Tuning the mean nearest-neighbour distance of MoTeS (R3m) by pressure

For MoTeS (R3m), the pressure is varied until the mean nearest-neighbour distance comes within 0.001 Å of 2.485 Å, with each setting calculated in UPET 0.3.1 at the PET-OMAD-S+D3(BJ) level. Calculations can be performed only at 0, 1, 2 and 4 GPa.

The search is started at 0 GPa, where 2.494 Å is found. So far the result is too high. It is known that pressure usually brings the atoms closer together. The search is therefore moved to 2 GPa, and 2.485 Å is obtained. With this result inside the tolerance, the search is complete after two runs.